The aim is to find, among 15 crystals that contain aluminium, one with a maximum zone-centre phonon frequency without LO shift of 746.7 cm⁻¹ (tolerance 20.0 cm⁻¹). Candidates are calculated one by one using PBE in VASP. For reference, the mean atomic mass of every candidate is given below.

```
candidate       structure  mean atomic mass (u)
AlN              P6_3/mmc                    20
YScAlN3              P3m1                    34
Al3BiO6                R3                    39
AlGaCoRu             P4mm                    64
AlBSbP               P3m1                    48
AlAsPN                R3m                    37
AlInHg       half-Heusler                   114
VAlFe2            Heusler                    47
Al4RhIr3            Im-3m                    98
SrTiAl2O6             R32                    29
MgAl2O4              Imma                    20
Al2In3SbAs4           R3m                    82
Al5AsP4             I-4m2                    33
AlNiCuAg            F-43m                    64
AlGaCu2Se4          P-3m1                    67
```

For crystals that contain aluminium, earlier results link a higher mean atomic mass to a lower maximum zone-centre phonon frequency without LO shift in most cases, so candidates were chosen with this in mind.

The first candidate is Al3BiO6, with a maximum zone-centre phonon frequency without LO shift of 713.7 cm⁻¹. As the result falls short of the target, the next candidate has a lower mean atomic mass. YScAlN3 (34 u) yields 648.0 cm⁻¹. The rule of thumb fails for YScAlN3: its result is further from the target than before. Mean atomic mass therefore cannot be the only factor, and the search continues. With the result too low, the next choice is MgAl2O4, which has a lower mean atomic mass (20 u). The calculation gives 736.7 cm⁻¹. The search ends with this crystal, whose result is within the tolerance.